## A search among crystals of space group P31m for a chosen elastic constant C44

Calculations in tblite 0.8.0 with GFN1-xTB give the elastic constant C44 of one candidate at a time. The search covers 14 crystals of space group P31m. The target is 94.36 GPa, within 3.00 GPa.

Each candidate has a known volume per atom. These values come from earlier calculations and are listed below.

```json
[
  {"candidate": "In6P5N", "volume per atom (Å³)": 24.9},
  {"candidate": "Si5SnC6", "volume per atom (Å³)": 11.6},
  {"candidate": "TaSi5C6", "volume per atom (Å³)": 11.8},
  {"candidate": "Si5Sn", "volume per atom (Å³)": 23.3},
  {"candidate": "Al5GaP6", "volume per atom (Å³)": 21.6},
  {"candidate": "Si5PbC6", "volume per atom (Å³)": 12.1},
  {"candidate": "ZrSi5C6", "volume per atom (Å³)": 12.0},
  {"candidate": "Al6As3P2N", "volume per atom (Å³)": 19.6},
  {"candidate": "B6As5N", "volume per atom (Å³)": 11.7},
  {"candidate": "Si2GeSn", "volume per atom (Å³)": 24.8},
  {"candidate": "ScIn5N6", "volume per atom (Å³)": 14.6},
  {"candidate": "Ga5SbAs6", "volume per atom (Å³)": 24.9},
  {"candidate": "In6As3P2N", "volume per atom (Å³)": 25.2},
  {"candidate": "AlGa2In3P6", "volume per atom (Å³)": 23.9}
]
```

A rule from earlier results applies to crystals of space group P31m. Those with a larger volume per atom mostly have a lower elastic constant C44. So the volume per atom guides the choice. First up: ScIn5N6, with an elastic constant C44 of 18.42 GPa. Below target, so the search turns to a smaller volume per atom. Si5SnC6 has 11.6 Å³ and gives 94.25 GPa. The result matches 94.36 GPa within the tolerance. The search among the crystals stops here.